Which of 10 crystals of space group Pm has a volume per atom of 21.94 Å³, within 0.60 Å³? We calculate the volume per atom with MS2 in VASP 6.6.1, one candidate at a time.

The known mean atomic mass of all candidates appears in the following table.

<table>
<tr><th>candidate</th><th>mean atomic mass (u)</th></tr>
<tr><td>Si3Ge5</td><td>55.9</td></tr>
<tr><td>Ge5Sn3</td><td>89.9</td></tr>
<tr><td>Ti4CoNi3Si4</td><td>44.9</td></tr>
<tr><td>Ta4CoNi3Si4</td><td>89.3</td></tr>
<tr><td>Ge5Pb3</td><td>123.1</td></tr>
<tr><td>Si3Sn3N8</td><td>39.5</td></tr>
<tr><td>Cs2Y2S3O</td><td>69.5</td></tr>
<tr><td>Zr4CoNi3Si4</td><td>59.4</td></tr>
<tr><td>Y2Tl2S3O</td><td>87.3</td></tr>
<tr><td>Bi4Se4I3Br</td><td>134.4</td></tr>
</table>

To choose among the candidates, the search uses what earlier results show for crystals of space group Pm, namely that a higher mean atomic mass mostly comes with a larger volume per atom. The first candidate, Ti4CoNi3Si4, gives 12.82 Å³. This is too low, so the next candidate has a higher mean atomic mass: Y2Tl2S3O, with 87.3 u. It gives 24.34 Å³. A linear estimate gives a mean atomic mass of about 78.5 u. Cs2Y2S3O comes nearest among the remaining candidates, with 69.5 u, and its result is 26.81 Å³. Cs2Y2S3O does not follow the rule of thumb: its result lies further from the target, so more than the mean atomic mass matters. Since the value is too high, we choose Si3Ge5, with a lower mean atomic mass of 55.9 u. The calculation gives 21.77 Å³. With this result, the search has found the crystal it needs.